The aim is to find the biaxial strain in its plane at which the electron affinity of BiSbTe2Se (single layer) comes to 4.850 eV, within 0.020 eV. Calculations with SCAN in VASP are used for this. Structural relaxation had been carried out earlier with PBE, not with the method of these calculations. Runs can be carried out at the following settings only: -1, 0, +1 and +2 %.

At 0 %, the first calculation yields 4.552 eV. This is too low. One run does not show which direction to take, so a second run is made at +1 %. It gives 4.704 eV. A linear estimate through the two latest runs gives about +2.0 %. The run at the nearest setting, +2 %, yields 4.843 eV. The result lies within the tolerance of the target value, so the search is complete after three runs.

All runs described above are listed below in the order in which they were made.

| strain (%) | electron affinity (eV) |
|---|---|
| 0 | 4.552 |
| 1 | 4.704 |
| 2 | 4.843 |